# Tuning the mean nearest-neighbour distance of WMoS4 (single layer) by biaxial strain in its plane

The question addressed here is what biaxial strain in its plane gives WMoS4 (single layer) a mean nearest-neighbour distance of 2.4181 Å, allowing a deviation of 0.0010 Å. It is answered by calculations with r2SCAN in GPAW. Calculations are available only at 0, +1, +2 and +4 %.

The search begins at +4 %, where the result is 2.4331 Å.

The result up to this point is too high. Given that stretching a crystal usually moves its atoms apart, the setting +2 % is taken next, and it gives 2.4181 Å. The result is within the tolerance, so no further runs are needed. The search required two runs in total.